Task: find the biaxial strain in the (100) plane at which the strain normal to the plane of VMnB4 (Pmmm) reaches 0.6 %, within 0.1 %. Calculations with MACE-MPA-0 in MACE 0.3.16 answer this. The answer must come from runs at -2.4, -1.2, +1.2 and +2.4 %, since these are the only settings that can be computed.

Starting at +1.2 % gives -0.5 %. The value is too low. Since a crystal that is stretched in a plane usually gets thinner across it, the next run uses -2.4 %, which gives 1.2 %. From a straight line through the last two points, the target lies near -1.1 %. At -1.2 %, the nearest setting, the result is 0.6 %. The target is met within the tolerance, which ends the search.

The table gives every run from the preceding steps, ordered as they were performed.

<table>
<tr><th>strain (%)</th><th>normal strain (%)</th></tr>
<tr><td>1.2</td><td>-0.5</td></tr>
<tr><td>-2.4</td><td>1.2</td></tr>
<tr><td>-1.2</td><td>0.6</td></tr>
</table>